## A survey of crystals that contain tin in search of a wanted effective electron mass

The task is to pick, from 9 crystals that contain tin, a crystal with an effective electron mass of 0.118 mₑ within 0.020 mₑ. We calculate the effective electron mass with PBEsol in GPAW, one candidate at a time.

Earlier calculations provide the band gap of each candidate, and we list these values here.

<table>
<tr><th>candidate</th><th>structure</th><th>band gap (eV)</th></tr>
<tr><td>Sn2Pb4P2O13</td><td>Imm2</td><td>0.82</td></tr>
<tr><td>Sn4SeS7</td><td>R3m</td><td>0.85</td></tr>
<tr><td>MgZn2CdSn2O8</td><td>C2/m</td><td>0.50</td></tr>
<tr><td>Sn2CN4</td><td>Aea2</td><td>1.77</td></tr>
<tr><td>Zr2Si2GeSnN8</td><td>Pm</td><td>1.52</td></tr>
<tr><td>Sr3ZrSn2O9</td><td>Cmmm</td><td>2.63</td></tr>
<tr><td>Hf3SnO8</td><td>Fmm2</td><td>3.66</td></tr>
<tr><td>Sn2IF3</td><td>Cmcm</td><td>2.15</td></tr>
<tr><td>SiSn</td><td>zinc blende</td><td>0.48</td></tr>
</table>

In earlier results for crystals that contain tin, the band gap and the effective electron mass mostly rise together, those with a larger band gap having a larger effective electron mass. We follow this trend in choosing.

A first calculation for MgZn2CdSn2O8 yields an effective electron mass of 0.188 mₑ. Since the result is too high, we move to SiSn, whose band gap of 0.48 eV is smaller. Its result is 0.132 mₑ. This is the crystal we wanted, and the search ended after two runs.